The question is which strain along [11-20] under uniaxial stress gives PtMoS4 (P-6m2) a density of 6.525 g/cm³, to within 0.004 g/cm³. I answered it with PBE+D3(BJ) calculations in GPAW. Runs are only available at -1.6, -0.8, 0, +0.8 and +1.6 %.

Starting at 0 %: 6.491 g/cm³. The value is too low, and since stretching a crystal usually lowers its density, the next run uses -0.8 %. It gives 6.510 g/cm³.

Drawing a straight line through the last two results gives about -1.43 %. At -1.6 %, the closest setting, the result is 6.525 g/cm³. That meets the target of 6.525 g/cm³ within the tolerance, so no further runs are needed.